VReMo2S8 (Imm2): the biaxial strain in the (010) plane that gives a chosen density

The question here is the biaxial strain in the (010) plane at which the density of VReMo2S8 (Imm2) comes to 5.334 g/cm³, within 0.020 g/cm³. It is answered by calculations with PET-OMat-S+D3(BJ) in UPET 0.3.1. Calculations can be done at -2.4, -1.2, 0, +1.2 and +2.4 % and at no other setting.

The first value, obtained at −2.4 %, is 5.734 g/cm³. It is known that stretching a crystal usually lowers its density. With the current value too high, the search continues at −1.2 %, which yields 5.628 g/cm³.

A straight line through the two latest results crosses the target near +2.1 %. The closest available setting is +2.4 %, and it yields 5.332 g/cm³. With this value the target of 5.334 g/cm³ is met, and no further run is needed.

The following table gives each of these runs in order of execution.

```
strain (%)  density (g/cm³)
−2.4                  5.734
−1.2                  5.628
2.4                   5.332
```